# Identifying a crystal with a set volume per atom among crystals that contain zirconium

Among 9 crystals that contain zirconium, we search for one with a volume per atom of 15.2 Å³ within 0.3 Å³. Candidates are computed one by one using PBE in VASP 6.6.1. The mean atomic mass of each candidate is already known and listed below.

| candidate | mean atomic mass (u) |
|---|---|
| ZrSi5C6 (R3) | 25.3 |
| Zr10MnSnAs4 (I422) | 86.6 |
| Zr5C2N3 (C2/m) | 52.2 |
| BaSrZrHfO6 (P2/m) | 59.1 |
| Zr9V4Cr (P6_3/mmc) | 76.9 |
| Sr2ZrCN4 (C2/m) | 41.8 |
| Zr6Co16Si7 (Fm-3m) | 58.2 |
| ZrHfSi3 (Cc) | 70.8 |
| ZrHfGe2O6 (P4/mmm) | 51.1 |

Among crystals that contain zirconium, a higher mean atomic mass has mostly gone with a larger volume per atom in earlier results. The choice of candidates follows this trend. The first candidate, ZrHfGe2O6, gives a volume per atom of 13.9 Å³. Next is BaSrZrHfO6, whose mean atomic mass of 59.1 u is higher. Its result is 14.6 Å³. From a straight line through the two latest points, the target lies near a mean atomic mass of 66.0 u. We calculate ZrHfSi3, at 70.8 u, and obtain 16.5 Å³. The search concluded without a match. Based on the results obtained and the rule guiding the selection, the desired crystal should have a mean atomic mass between 59.1 u and 70.8 u, yet none of the remaining untried candidates falls within this range. The closest computed value, 14.6 Å³, was found for BaSrZrHfO6.